This search targets a strain normal to the plane of 1.196 %, within 0.100 %, for BaNaVF6 (P312). The variable is the biaxial strain in the (0001) plane, and r2SCAN calculations in VASP supply each value. Only the settings -1, -0.5, +0.5 and +1 % enter the calculations, so the answer must come from among them.

A first run at +1 % returns -1.352 %. The value so far is too low. Since a crystal that is stretched in a plane usually gets thinner across it, the search moves to -0.5 %, which gives 0.629 %. From the last two runs, a linear estimate gives about -0.93 %. The nearest setting we can use is -1 %, which yields 1.246 %. With this result inside the tolerance, the search concludes.